**Finding the biaxial strain in the (0001) plane that gives MoP (WC type) the wanted Fermi velocity**

We want to know at what biaxial strain in the (0001) plane the Fermi velocity of MoP (WC type) comes to 6.375 ×10⁵ m/s, give or take 0.020 ×10⁵ m/s. To find out, we run PBEsol in GPAW. The available settings are -1.5, -1, -0.5 and 0 %. Nothing in between can be computed.

Starting at 0 %, we obtain 6.223 ×10⁵ m/s. The first run, at the outermost setting, gave a value that is too low. With that, the search can only move in one direction. Next comes −1 %, with a result of 6.491 ×10⁵ m/s.

From the last two runs, a linear estimate puts the target at roughly −0.57 %. We run at −0.5 %, as close as we can get, and obtain 6.366 ×10⁵ m/s. The run at −0.5 % gives 6.366 ×10⁵ m/s, which is within tolerance. The search took three runs.